Finding the biaxial strain in the (001) plane at which SiGeO4 (P2_1) reaches a chosen in-plane stress

In this exercise we ask at which biaxial strain in the (001) plane the in-plane stress of SiGeO4 (P2_1) reaches -1.30 GPa, within 0.10 GPa. We answer the question with CHGNet 0.3.0 calculations in the chgnet package. The calculations in this exercise can only be run at the following settings: -3, -1.5, +1.5 and +3 %.

The first calculation, at +1.5 %, yields 0.49 GPa.

Our current result is too high, and we know that more stretching needs more tensile stress. This tells us which side of the range to search, and the next run, with -1.5 %, gives -0.64 GPa.

Fitting a straight line through the last two runs, we expect the target at about -3.3 %, so the next run is at -3 %, the nearest possible setting. It gives -1.29 GPa.

This lies within the tolerance of the target, so the search ends here.